Which share of Co replaced by Mn brings the lattice parameter c of ZnCo3F8 (P2/m) to 9.480 Å, within 0.020 Å? Calculations with PBE in GPAW 26.7.0 can answer this. The available settings are limited to 0, 33.3, 66.7 and 100 %, so the answer has to be taken from among these.

At 100 %, the calculation gives 9.849 Å. An extreme setting was used first, and the value it produced is too high. The remaining options are all on one side, so the next run is at 33.3 %, with the result 9.610 Å. Still short of the target, though moving the right way. A run further along, at 0 %, gave 9.482 Å. That is close enough to the target of 9.480 Å, and the search concludes after three runs.

Below is a summary of every run mentioned above, listed in the order in which it was made.

```json
[
  {"share replaced (%)": 100, "c (Å)": 9.849},
  {"share replaced (%)": 33.3, "c (Å)": 9.610},
  {"share replaced (%)": 0, "c (Å)": 9.482}
]
```